The question is which biaxial strain in the (0001) plane brings the effective electron mass of ScAgSe2 (P-3m1) to 0.368 mₑ, within 0.006 mₑ. Calculations with PBEsol in VASP answer it. The available settings are -0.75, 0, +0.75 and +1.5 %. No others can be run.

The first run, at 0 %, gives 0.401 mₑ. The result lies above the target. With one point, the trend is unknown. The next run, at +1.5 %, gives 0.486 mₑ.

The linear estimate from the last two runs is about −0.58 %. The closest setting on offer is −0.75 %. The result is 0.365 mₑ. The value falls inside the tolerance. The search took three runs in all.